Tuning the lattice parameter a of Ta2NbCo9 (P4/mmm) by pressure

For Ta2NbCo9 (P4/mmm), the pressure that gives a lattice parameter a of 3.553 Å, within 0.003 Å, is sought with PBEsol calculations in GPAW 26.7.0. Only the settings 0, 5, 10 and 15 GPa are available for runs.

The search starts at 0 GPa and gets 3.595 Å. Because pressure usually shortens the lattice parameters, a value that is too high points to 10 GPa. That setting gives 3.554 Å. The result lies within tolerance, and the search is complete after two runs.